The question is which of 17 crystals that contain tantalum reaches a density of states near the Fermi level of 0.28 states/eV per atom, give or take 0.04 states/eV per atom. Each candidate gets its own PBE calculation in Quantum ESPRESSO 7.5.

Here is the mean nearest-neighbour distance of each candidate, from earlier calculations:

| candidate | structure | mean nearest-neighbour distance (Å) |
|---|---|---|
| TaZnSb2 | R3m | 2.6727 |
| HfTaSi | Ima2 | 2.6635 |
| Ta2AsP | Imm2 | 2.5593 |
| Ta2WCN2 | Pm | 2.0869 |
| TaNbIrRu5 | Pmm2 | 2.7491 |
| TaNbN2 | Pmma | 2.2116 |
| TaAl6W | C2/m | 2.7050 |
| Ta4CBr | P4mm | 2.5112 |
| TaFePb2O6 | P4/mmm | 2.1320 |
| TaWGe4 | P4/mmm | 2.7383 |
| TiTaCu2 | Heusler | 2.6794 |
| TaWN2 | Pmm2 | 2.2155 |
| TaCr2W2 | I4/mmm | 2.6515 |
| TaWC2 | P4/mmm | 2.2092 |
| TaNb2V2N5 | R3m | 2.1379 |
| TaWN2 | P-6m2 | 2.2123 |
| Ta5W3 | Im-3m | 2.8217 |

Looking at earlier results for crystals that contain tantalum, we see that a larger mean nearest-neighbour distance usually comes with a higher density of states near the Fermi level. That tells us where to look.

1. We begin with TaNb2V2N5 and get a density of states near the Fermi level of 0.64 states/eV per atom.
2. Since the result is above the target, we pick Ta2WCN2 with its smaller mean nearest-neighbour distance of 2.0869 Å. That gives 0.14 states/eV per atom.
3. From a straight line through the last two results, the target sits at about 2.1012 Å in mean nearest-neighbour distance. Nearest of the remaining candidates is TaFePb2O6 (2.1320 Å), which gives 0.24 states/eV per atom.

That's within the tolerance of the target, so we have found our crystal.